# Which of the crystals that contain tantalum has the wanted effective electron mass

Which of 15 crystals that contain tantalum has an effective electron mass of 1.7 mₑ, within 0.1 mₑ? To find out, I calculated the effective electron mass with mBJ in VASP for one candidate after another. Before these calculations, the crystal structures were relaxed with PBEsol.

For reference, this table shows the band gap of each candidate from earlier calculations.

```
candidate     structure  band gap (eV)
TaInO4             P2/c            5.2
Li2TaSbO6            R3            4.4
LuTaGe2O6         Fm-3m            2.4
LiTaNbHO6            R3            3.8
TaSbO5             Cmcm            3.5
TaAlO4             P2_1            4.3
TaAlGe2O6         Fm-3m            2.9
TaNbAg2O6          Amm2            2.3
Ta2O5              C2/c            4.4
RbK2TaO8            I-4            5.5
YTaO4              P2/c            5.2
Sc3TaO7          C222_1            4.6
KNaTaNbO6           R3m            3.2
RbK2Ta3B2O12       Amm2            4.1
LaY5Ta2O14         C2/m            4.6
```

Among crystals that contain tantalum, the earlier calculations mostly pair a larger band gap with a larger effective electron mass. I applied this rule only to crystals that contain tantalum when choosing the next candidate.

I calculated YTaO4 first. The result was 2.0 mₑ.

To bring the value down, I turned to a crystal with a smaller band gap. That was Sc3TaO7, at 4.6 eV, which gave 1.7 mₑ.

This crystal is the one I was looking for, so the search ends here.